The question is at which biaxial strain in the (001) plane the maximum atomic spin moment of MnFeNi2 (P4/mmm) reaches 3.333 μB, within 0.005 μB. I answer it with r2SCAN calculations in VASP. The crystal structures were relaxed beforehand with PBEsol. The set of settings I can compute is fixed to -3, -2, -1 and 0 %, and no other setting can be checked.

At 0 %, the first calculation yields 3.406 μB. The first run, at the extreme end of the available settings, gave a result that was too high, so only the settings on one side of it remain. I continue with -1 %, which gives 3.370 μB. From a straight line through the last two results, I expect the target near -2.0 %. At -2 %, the nearest setting I can use, the result is 3.333 μB. That meets the target of 3.333 μB within the tolerance, and the search ends after three runs.